We searched 14 crystals that contain molybdenum for a crystal whose density equals 13.319 g/cm³ to within 0.300 g/cm³, calculating one candidate at a time with PBE in SIESTA.

The table below lists the mean atomic mass, known in advance for each candidate.

```
candidate,structure,mean atomic mass (u)
NbMoCN,P3m1,53.72
AlMo6Ge,Pm-3,84.41
ZrNbMo2,P2/m,94.01
Sr2CaMoO6,Fm-3m,40.73
HfMoS4,Cmmm,67.11
HfMo2N3,Cm,68.74
Cu2RuMo,P4/mmm,81.03
WMo2N3,P-3m1,69.63
CoRuMo2,P4/mmm,87.98
WMoO4,P-42_1m,57.30
Ti3Mo4,C2/m,75.34
CrW2MoN4,P-6m2,71.46
TaWMoP3,Amm2,92.28
PtRhMo2,P4mm,122.47
```

Among crystals that contain molybdenum, earlier results showed that the density was mostly higher where the mean atomic mass was higher, and candidates were chosen accordingly. For CrW2MoN4, the first crystal calculated, the result was 12.111 g/cm³. As the last result was too low, the search moved to a higher mean atomic mass and took Cu2RuMo (81.03 u), giving 9.983 g/cm³. The result of Cu2RuMo did not follow the expected trend and moved away from the target. This indicated that the mean atomic mass did not account for everything, and the search proceeded. The next candidate, PtRhMo2, was chosen for its higher mean atomic mass of 122.47 u, because the previous value was too low. It gave 13.268 g/cm³. With this result, the crystal that was looked for had been found.